Target: a density of 10.35 g/cm³ for MnFeCo5Pt (Pmmm), within 0.01 g/cm³. The setting varied is strain along [010] under uniaxial stress, and each run is carried out with MACE-MPA-0 in MACE. No intermediate settings are available, as runs are limited to -2, -1, 0, +1 and +2 %.

The search begins with a run at 0 %. The result is 10.30 g/cm³. At this point the result is too low. It is known that stretching a crystal usually lowers its density, so the search moves to -1 %, obtaining 10.35 g/cm³. This meets the target of 10.35 g/cm³ within the tolerance, which concludes the search.